The aim is to find the biaxial strain in the (0001) plane that brings the volume per atom of CaLiP (P-62m) to 19.0 Å³, within a tolerance of 0.1 Å³. The calculations are carried out with AM05 in Quantum ESPRESSO. No settings other than -1, 0, +1 and +2 % could be computed in this series.

At +2 %, the result was 19.6 Å³. Given that stretching a crystal usually gives it more volume, a value that is too high indicates on which side the next setting should lie. Accordingly, +1 % was chosen and gave 19.3 Å³. A linear estimate from the last two results places the target near 0.0 %. The run at 0 %, the closest setting available, gave 19.0 Å³. The target is thus met within the tolerance, and the search concludes.